**Picking out one of the crystals that contain silicon by its minimum direct gap**

Goal: find a crystal among 15 crystals that contain silicon with a minimum direct gap of 1.57 eV ± 0.10 eV. Each candidate gets its own WC run in SIESTA. The crystal structures were relaxed with PBE beforehand. The candidates, with their mean atomic mass, which is known already:

| candidate | mean atomic mass (u) |
|---|---|
| Si3N4 (P6_3/m) | 20 |
| ZrSi5N8 (Pm) | 25 |
| WSiGeO6 (P2) | 42 |
| Si2Sn (Imm2) | 58 |
| Hf2SiN4 (I-42d) | 63 |
| Ge2SiN4 (I-42d) | 33 |
| SiGeSnO6 (P2) | 35 |
| SiSn (R3m) | 73 |
| SiSe2 (I-42d) | 62 |
| Si2PbN4 (Pm) | 46 |
| Mg2SiSnN4 (I-4) | 31 |
| LuYSi2O7 (C2/m) | 39 |
| Si9Ge3N16 (P1) | 25 |
| ZrSi2N4 (Pm) | 29 |
| SiGeSn2O8 (Imm2) | 39 |

For crystals that contain silicon, previous results show the minimum direct gap is mostly smaller where the mean atomic mass is higher. We use this to pick the next candidate.

The first run is for Ge2SiN4: 2.42 eV.

Too high. Going to a higher mean atomic mass, I picked WSiGeO6 (42 u), which gives 3.22 eV.

With WSiGeO6, the result moved off target despite its mean atomic mass. The search goes on. As the last value lies above the target, SiSe2, with a higher mean atomic mass of 62 u, follows. It yields 2.58 eV.

The result is above the target, so the next candidate should have a higher mean atomic mass. SiSn has 73 u and comes out at 0.33 eV.

A straight line through the last two results puts the target at a mean atomic mass of about 67 u. Among the remaining candidates, Hf2SiN4 comes nearest, at 63 u. It gives 1.59 eV.

That is the one. Finished after five runs.